# Search over pressure for a target density in Sr2MoO4 (I4/mmm)

At which pressure does the density of Sr2MoO4 (I4/mmm) come to 5.883 g/cm³, within 0.020 g/cm³? We answer this with calculations using PBEsol in VASP 6.6.1. The setup permits runs at 0, 3, 6 and 12 GPa. No intermediate or further settings enter the calculation.

We start at 12 GPa and obtain 6.165 g/cm³. So far the value is too high. We know that pressure raises the density. The next run therefore uses 6 GPa and returns 5.974 g/cm³. A straight line through the two latest runs points to about 3.1 GPa. The closest available setting, 3 GPa, returns 5.872 g/cm³. The value falls within the tolerance. We stop the search.